We sought, among 8 crystals that contain cadmium, one with an effective electron mass of 0.15 mₑ, within 0.02 mₑ. The effective electron mass was calculated for one candidate at a time, using LDA in CP2K 2026.2. Values of the minimum direct gap from earlier calculations are available for all candidates and are collected in the table below.

```
candidate            minimum direct gap (eV)
Cd4HgS5 (Imm2)                           0.5
CdH2O2 (P-3m1)                           1.9
Mg2Zn2CdSe5 (I-4m2)                      1.3
Cd4Pb4SeS7 (Cm)                          1.5
In2CdO4 (spinel)                         1.0
ZnCd2HgTe4 (Pm)                          0.4
ZnCdSn2O6 (R3)                           1.3
MgAlGa3CdS8 (R3m)                        1.5
```

The choice of the next candidate was based on earlier results for crystals that contain cadmium, in which a larger minimum direct gap mostly accompanies a larger effective electron mass. With MgAlGa3CdS8 as the first candidate, the effective electron mass is 0.51 mₑ. Next, Cd4HgS5 was chosen for its smaller minimum direct gap of 0.5 eV, since the previous value was too high. It yields 0.06 mₑ. Next, In2CdO4 was chosen for its larger minimum direct gap of 1.0 eV, since the previous value was too low. It yields 0.16 mₑ. Accordingly, this is the crystal being sought, found after three runs.